# Tuning the mean nearest-neighbour distance of Pd5PtSn8 (P2/m) by shear strain between [001] and [010]

This search concerned the shear strain between [001] and [010] needed for Pd5PtSn8 (P2/m) to reach a mean nearest-neighbour distance of 2.6933 Å, within 0.0009 Å. The mean nearest-neighbour distance was calculated with PBEsol, using VASP 6.6.1. Runs could be performed only at 0, +1.2, +2.4 and +3.6 %.

Starting at 0 %, the first result was 2.6984 Å. At the outermost setting the value was too high. This left the settings on one side only, and of these +1.2 % was taken next. It gave 2.6953 Å. Drawing a straight line through the last two results placed the target near +2.0 %. The closest setting available was +2.4 %, and it gave 2.6909 Å. The target of 2.6933 Å lay between the results for +1.2 % and +2.4 %, which were neighbouring settings, but neither result was within the tolerance. The closer of the two was +1.2 %, with 2.6953 Å. A straight line between the two results reached the target at about +1.7 %.